Wanted is the biaxial strain in the plane normal to [001] at which the shortest interatomic distance of BeO (wurtzite) comes to 1.597 Å, give or take 0.003 Å. The answer comes from calculations with r2SCAN in the unnamed code. The available settings are limited to -4.06, -0.79, -0.37, 0 and +1.95 %.

A first calculation at 0 % yields 1.643 Å. So far the value is too high. It is known that stretching a crystal usually moves its atoms apart. This points to −0.79 % as the next setting. The result is 1.633 Å. A straight line through the last two runs reaches the target near −3.63 %. The nearest available setting is −4.06 %, which gives 1.595 Å. This is within the tolerance. The search ends.